### Crystals that contain strontium screened by volume per atom

Calculations with r2SCAN in VASP 6.6.1 were made for one candidate after another, to find among 10 crystals that contain strontium one with a volume per atom of 32.3 Å³ within 0.7 Å³. Each candidate was listed with its mean atomic mass, which was known beforehand.

```
candidate              mean atomic mass (u)
SrMoSnO6 (P312)                        44.3
Sr4IBr7 (Cm)                           86.4
Sr2PtTeO6 (C2/m)                       59.4
BaSrTi2Te6 (P-6m2)                    108.6
SrCo2As2 (I4/mmm)                      71.1
Ba3Sr5Ti8O24 (P4/mmm)                  40.4
SrCaO2 (R-3m)                          39.9
SrZr2PbO6 (P4/mmm)                     57.3
Sr2HfTaO6 (I4/m)                       63.1
BaSrHfNbO6 (F-43m)                     59.2
```

Among crystals that contain strontium, a higher mean atomic mass had mostly gone with a larger volume per atom in earlier results, and the candidates were chosen accordingly. The first candidate was SrZr2PbO6, with a volume per atom of 14.4 Å³. This was too low, so a crystal with a higher mean atomic mass came next: BaSrTi2Te6, with 108.6 u. It gave 32.1 Å³. This was the crystal that had been looked for, and the search ended.